To find which of 12 titanium-doped crystals that contain nitrogen reaches a substitution energy of 0.413 eV within 0.100 eV, the candidates are calculated one after another with UPET at the PET-OMAD-S level.

As a starting point, the change in volume per atom of every candidate is available from earlier calculations, and these values are given in the following table.

| candidate | crystal structure | defect | change in volume (%) |
|---|---|---|---|
| Zr2HfCN2 | P3m1 | Ti-doped, cell of 24 atoms | -1.39 |
| TaW2N3 | R32 | Ti-doped, +2% biaxial strain in the (0001) plane, cell of 24 atoms | -0.71 |
| HfTa2NbN4 | P-6m2 | Ti-doped, cell of 32 atoms | -1.10 |
| ZrHfCN | R3m | Ti-doped, cell of 28 atoms | -1.40 |
| ZrN | NiAs type | Ti-doped, cell of 36 atoms | -1.08 |
| WMoN2 | P3m1 | Ti-doped, cell of 32 atoms | -0.35 |
| ZrHfN2 | P4/mmm | Ti-doped, cell of 32 atoms | -0.84 |
| Hf5N4 | R-3m | Ti-doped, cell of 36 atoms | -0.85 |
| TaW7N8 | Pm | Ti-doped, cell of 32 atoms | -0.54 |
| Nb4Al2CN | P-3m1 | Ti-doped, cell of 32 atoms | -0.40 |
| MoN | P6_3mc | Ti-doped, cell of 32 atoms | -0.12 |
| Zr2TaNbN4 | Pmm2 | Ti-doped, cell of 32 atoms | -0.58 |

Earlier results for titanium-doped crystals that contain nitrogen point to a common trend: where the change in volume per atom is larger, the substitution energy is mostly lower. This relation guided the choice of candidates.

The first calculation, for Ti-doped MoN, returns -2.360 eV. As the result falls short of the target, the search turns to a crystal with a smaller change in volume per atom, namely Ti-doped Hf5N4 (-0.85 %), and obtains 0.101 eV. Since the target is undershot, the next candidate is Ti-doped HfTa2NbN4, whose change in volume per atom is smaller at -1.10 %, and it returns -0.236 eV. Against expectation, Ti-doped HfTa2NbN4 takes the search further from the target, showing that the change in volume per atom does not account for everything. As the result falls short of the target, the search turns to a crystal with a smaller change in volume per atom, namely Ti-doped Zr2HfCN2 (-1.39 %), and obtains 0.385 eV. This value matches the target of 0.413 eV within the tolerance, so this crystal is the one sought.